A target electron affinity among single layers

This section searches 14 single layers for an electron affinity of 2.672 eV, with a tolerance of 0.090 eV. The calculations use PBE in GPAW 26.7.0 and proceed candidate by candidate. The table below lists the band gap of each candidate, as known from earlier calculations.

| candidate | band gap (eV) |
|---|---|
| BiCl3 | 3.36 |
| Mo3Te4Se2 | 1.20 |
| CuAuCl2O4 | 0.88 |
| ScCl3 | 3.91 |
| CrSiTeS2 | 0.93 |
| BiSb5Se9 | 0.50 |
| LuBiI6 | 3.01 |
| MgZnO2 | 1.33 |
| SnI2 | 2.04 |
| CuAuBr2O4 | 0.74 |
| Ge2SnSb6Te12 | 0.66 |
| Ga3Te2S | 1.75 |
| CaMgCl4 | 5.50 |
| HfTiSe4 | 0.00 |

Among single layers, a larger band gap has in earlier results mostly gone together with a smaller electron affinity. The search draws on this tendency. For LuBiI6, the first candidate, the calculation yields 3.556 eV. The next candidate, ScCl3, has a larger band gap of 3.91 eV, since the last result was too high. It gives 4.300 eV. For ScCl3, the value moved the wrong way. So the band gap does not decide the matter alone. The search proceeds. Since the value is too high, the next candidate should have a larger band gap. For CaMgCl4 (5.50 eV), the result is 2.705 eV. This value is close enough to the target of 2.672 eV. The search among the crystals ends here.